The search covers 9 crystals of space group R-3m that contain carbon. Sought: a Fermi velocity of 6.92 ×10⁵ m/s within 0.10 ×10⁵ m/s, calculated with optB88-vdW in VASP, one candidate per run.

Mean nearest-neighbour distance of each candidate, from earlier calculations:

```
candidate  mean nearest-neighbour distance (Å)
Hf2PC                                     2.42
TaNbC2                                    2.24
HfTaC2                                    2.27
TaVC2                                     2.15
HfAlC2                                    2.23
Hf2BC                                     2.35
Hf2CO                                     2.27
ZrVC2                                     2.19
Hf2CN                                     2.29
```

For crystals of space group R-3m that contain carbon, mean nearest-neighbour distance and Fermi velocity have mostly risen together in earlier results: a larger mean nearest-neighbour distance, a higher Fermi velocity. Candidates are picked accordingly.

Starting with HfTaC2, the Fermi velocity comes out as 7.25 ×10⁵ m/s.

A smaller mean nearest-neighbour distance should lower the result. Candidate TaNbC2 (2.24 Å) gives 6.97 ×10⁵ m/s.

The target was 6.92 ×10⁵ m/s, and this crystal meets it. Search stopped after two runs.